At which pressure does the density of La3Ti2N3O4 (I-4m2) reach 6.91 g/cm³, within 0.02 g/cm³? I answered this with LDA calculations in CP2K. Runs are possible at 0, 4, 8 and 12 GPa and at no other settings.

The first run, at 0 GPa, gives 6.67 g/cm³. The result so far is too low. Since pressure raises the density, I moved to 4 GPa, which gives 6.80 g/cm³. From a linear estimate over the last two runs, the target should be near 7.4 GPa. The nearest setting I can use is 8 GPa: 6.92 g/cm³. This lies within the tolerance, which ends the search after three runs.